At which strain along [0001] under uniaxial stress does the minimum direct gap of ZnS (P6_3mc) reach 1.946 eV, within 0.010 eV? Calculations with PBE in the unnamed plane-wave code answer this. Only the settings 0, +1.5, +3 and +4.5 % are available for runs.

At +3 %, the first run yields 1.865 eV.

This is too low. With only one run, the direction is not yet known, so a second run is made at +1.5 %. It gives 1.952 eV.

The target, 1.946 eV, is reached within the tolerance, so the search ends.